Using SIESTA with vdW-DF-C09, a series of runs is made to locate the biaxial strain in the (001) plane at which the maximum zone-centre phonon frequency without LO shift of MgZn2O3 (I-4m2) matches 609 cm⁻¹ to within 3 cm⁻¹. The available runs are restricted to -2.4, -1.2, 0, +1.2 and +2.4 %.

The first run, at 0 %, gives 599 cm⁻¹. The value is too low. With only one point there is no indication of direction, so a second run follows at +2.4 %, giving 571 cm⁻¹. The last two points, joined by a straight line, meet the target at around −0.9 %. Taking the nearest available setting, −1.2 %, the result is 614 cm⁻¹. No setting meets the tolerance. The target of 609 cm⁻¹ lies between the results for the neighbouring settings −1.2 % and 0 %, but neither is close enough. The nearer is −1.2 %, at 614 cm⁻¹. A straight line between the two results reaches the target at about −0.8 %.